For TaS2 (R-3m), the aim is to find the pressure at which the reflectance at 589 nm becomes 38.52 %, within 0.20 %. This was done with r2SCAN+D3(BJ), using VASP 6.6.1. Keep in mind that we can run it at 0, 2, 4 and 6 GPa, and at no other setting.

The first run was at 6 GPa, with a result of 42.94 %.

The first run was at one end of the available settings, and its result came out too high. That leaves only the settings on one side, so the next run used 2 GPa, which gives 40.23 %.

The linear estimate from the two latest runs is about -0.5 GPa. At 0 GPa, the nearest setting available, the result was 38.52 %.

This result is close enough to 38.52 %, so no further runs are needed. The search took three runs in total.